# Setting the change in volume per atom of Co3NiSi8 (Pm-3m) through the pressure

For Co3NiSi8 (Pm-3m), the pressure is sought at which the change in volume per atom equals -6.9 % within a tolerance of 0.2 %. The calculations use PBEsol in Quantum ESPRESSO 7.5. At settings other than 4, 8, 12 and 16 GPa, no runs could be done.

The first run, at 8 GPa, gives -3.8 %. The result exceeds the target, and one run alone does not show which way the setting should change. A second run at 4 GPa gives -2.0 %. Drawing a straight line through the two most recent results gives an estimate of about 14.9 GPa. At the nearest available setting, 16 GPa, the value is -7.0 %. The result therefore agrees with the target of -6.9 % within the tolerance, and no further run is needed.